Among 12 crystals that contain silicon, we looked for a crystal whose minimum direct gap came to 0.6 eV, to within 0.1 eV, running r2SCAN in VASP for one candidate at a time.

What we knew going in was the mean atomic mass of each candidate, shown below.

| candidate | mean atomic mass (u) |
|---|---|
| NbAlSiGeO8 (I-4m2) | 29.05 |
| LiInSi2O6 (C2/c) | 27.39 |
| Ti2SiSnO8 (Pmmm) | 30.88 |
| Cs2SiI5Br (I4mm) | 112.03 |
| Si3Sn (Cmcm) | 50.74 |
| Li2HgSiTe4 (I-42m) | 94.12 |
| TiSi2GeO8 (P-1) | 25.39 |
| Hf2SiGeO8 (Imm2) | 48.81 |
| Si4GeSnN8 (Pm) | 29.70 |
| HfSiSn2O8 (P2) | 47.67 |
| SiGeS4 (I-4) | 38.16 |
| Hf2SiSnO8 (Cmm2) | 52.65 |

Earlier work on crystals that contain silicon had shown that a higher mean atomic mass mostly meant a smaller minimum direct gap, so we chose accordingly. Our first calculation was for Hf2SiSnO8 and gave a minimum direct gap of 3.7 eV. It was too high, so we went for a crystal with a higher mean atomic mass. That was Cs2SiI5Br, at 112.03 u, and it came out at 0.6 eV. This was the crystal we wanted, so we stopped there.